Biaxial strain in the (100) plane as a control on the band gap of AlGaInP3 (Cm)

At which biaxial strain in the (100) plane would the band gap of AlGaInP3 (Cm) come to 1.29 eV, within 0.01 eV? We answered this with PBE runs in Quantum ESPRESSO. The available runs covered -0.75, 0, +0.75 and +1.5 % and no other settings.

Starting at 0 %, we obtained 1.46 eV. The result exceeded the target. To find the direction, a second run followed at +0.75 %, which gave 1.42 eV.

Moving further in the same direction, we ran at +1.5 % and obtained 1.29 eV. This met the target of 1.29 eV within the tolerance after three runs in total.